### Screening crystals that contain tantalum for their formation energy

Among 12 crystals that contain tantalum, which one has a formation energy of −0.7967 eV/atom to within 0.1000 eV/atom? We calculate the formation energy with r2SCAN in VASP 6.6.1, taking one candidate at a time. The following table gives the mean nearest-neighbour distance for each candidate. All values come from earlier calculations.

| candidate | structure | mean nearest-neighbour distance (Å) |
|---|---|---|
| Ta2MoSi6 | C222 | 2.55 |
| SrTaO3 | cubic perovskite | 2.19 |
| Ti2Ta3C5 | I4/mmm | 2.16 |
| ZrTa2NbSi8 | Amm2 | 2.52 |
| MgScTaAs | Pmmn | 2.63 |
| TaNb5C6 | Amm2 | 2.27 |
| TaS | NiAs type | 2.52 |
| TiTaO4 | Pmmm | 1.99 |
| Ta7Fe6 | R-3m | 2.59 |
| Zr3TaGe2C2 | Cmm2 | 2.21 |
| LuTaO4 | Imm2 | 1.99 |
| TaVN | Cm | 2.03 |

For crystals that contain tantalum, earlier results indicate that the formation energy is mostly higher where the mean nearest-neighbour distance is larger. The choice of candidates follows this trend.

Starting with LuTaO4, we obtain a formation energy of −3.4209 eV/atom. Since the value is too low, we choose ZrTa2NbSi8, which has a larger mean nearest-neighbour distance of 2.52 Å. The calculation yields −0.3760 eV/atom. Too high. Following the rule of thumb, we move to a smaller mean nearest-neighbour distance and calculate TaNb5C6 (2.27 Å), which gives −0.2677 eV/atom. Contrary to the rule of thumb, TaNb5C6 takes us further from the target. The mean nearest-neighbour distance evidently does not decide the matter alone, and we continue. We are above the target, so a crystal with a smaller mean nearest-neighbour distance comes next. For Ti2Ta3C5, with 2.16 Å, the value is −0.8870 eV/atom. With this value inside the tolerance, the search is complete after four runs, and this crystal is the one sought.